For ZnSO4 (Pnma), the biaxial strain in the (100) plane is sought that gives a volume per atom of 11.76 Å³ to within 0.03 Å³. Each setting is evaluated with PBE in VASP 6.6.1. Calculations are available only at -3, -2, -1 and 0 %, so the question can be answered only for these settings.

The first run, at -2 %, gives 11.69 Å³.

Given that stretching a crystal usually gives it more volume, and that the present value is too low, the setting -1 % follows. Its result is 11.85 Å³. The target 11.76 Å³ falls between the results for -2 % and -1 %, which are adjacent settings. Both miss the tolerance. Closest: -2 %, at 11.69 Å³. A straight line between the two results crosses the target near -1.6 %.